## Finding the pressure that gives LaYGa2O6 (P4/mmm) a chosen lattice parameter c

The target is a lattice parameter c of 3.8320 Å for LaYGa2O6 (P4/mmm), with a tolerance of 0.0040 Å. Runs with PBE in VASP are made at different values of the pressure until it is met. Calculations are available only at 0, 3, 6 and 12 GPa.

Starting at 0 GPa, the calculation returns 3.8710 Å. So far the value is too high. The relevant fact is that pressure usually shortens the lattice parameters. Accordingly, 6 GPa is tried next. Its result is 3.8304 Å. This result is within the tolerance. No further run is needed. The exact target of 3.8320 Å would correspond to about 5.76 GPa, by interpolation between the runs.